Al2SiGeO7 (Cm): the biaxial strain in the (001) plane needed for a wanted volume per atom

At which biaxial strain in the (001) plane does the volume per atom of Al2SiGeO7 (Cm) reach 10.834 Å³, within 0.010 Å³? I answer this with SevenNet-0 calculations in SevenNet 0.13.0. Runs are available at -0.5, 0, +0.5 and +1 % and at no other settings.

I start at 0 % and obtain 10.770 Å³. Result so far: too low. It is known that stretching a crystal usually gives it more volume, which points to +0.5 %. That run gives 10.835 Å³. This result lies within the tolerance of the target, and I stop after two runs. An interpolation between the runs places exactly 10.834 Å³ near +0.492 %.